The aim here is to find the strain along [1-100] under uniaxial stress that gives CoPdO2 (R-3m) a mean nearest-neighbour distance of 1.9325 Å, within 0.0010 Å. All runs use PBE, in CP2K. The calculations cover only the settings -4.5, -3, -1.5 and 0 %.

A first run is made at 0 %. The result is 1.9429 Å. So far the value is too high. It is known that stretching a crystal usually moves its atoms apart. The search therefore moves to −1.5 %, which gives 1.9351 Å.

The direction was right, but the step was too small. A run further on, at −3 %, gives 1.9280 Å. Between −3 % and −1.5 % there is no further setting. The target of 1.9325 Å falls between their results, but neither lies within the tolerance. So the search stops here. The closer one is −1.5 %, giving 1.9351 Å. A linear estimate places the target at about −2.0 %.